The goal was to find, among 11 crystals of space group R-3, a crystal with a volume per atom of 10.01 Å³, give or take 0.50 Å³. Candidates were calculated one by one with PBE in VASP 6.6.1. Before the search, the mean atomic mass was on hand for all candidates:

```
candidate,mean atomic mass (u)
Sr2YRuO6,46.12
ScAlCl6,35.58
Tb3VCd5,121.09
AlInO3,37.96
Ca2LaIrO6,50.73
Co3NiSb6As6,88.47
Li2NbAsO6,27.77
La2CoNiSe6,86.93
LiPF6,18.99
KAsF6,28.50
La2MoO6,52.20
```

Previous calculations on crystals of space group R-3 had shown a tendency for the volume per atom to be larger when the mean atomic mass was higher. That tendency guided which candidate came next. The search began with La2MoO6, which gave 20.44 Å³. Too high, and the search moved to a lower mean atomic mass, choosing Li2NbAsO6 (27.77 u), which gave 9.87 Å³. That was close enough to 10.01 Å³, so this crystal was the one the search had been looking for. It took two runs.